The lattice parameter c of PdPbS2 (Imma) is to be brought to 4.4873 Å, within 0.0400 Å, by adjusting the pressure. All runs use PW91 in SIESTA. Results can be obtained at 0, 2, 4 and 8 GPa. Intermediate or additional settings are not available.

The run at 0 GPa returns 4.8096 Å.

At this stage the result is too high. It is known that pressure usually shortens the lattice parameters. The search therefore moves to 4 GPa, where the value is 4.2924 Å.

The straight line through the previous two results meets the target at about 2.5 GPa. Taking the nearest available setting, 2 GPa, the value obtained is 4.5091 Å.

The target is thereby reached within the tolerance, which ends the search after a total of three runs.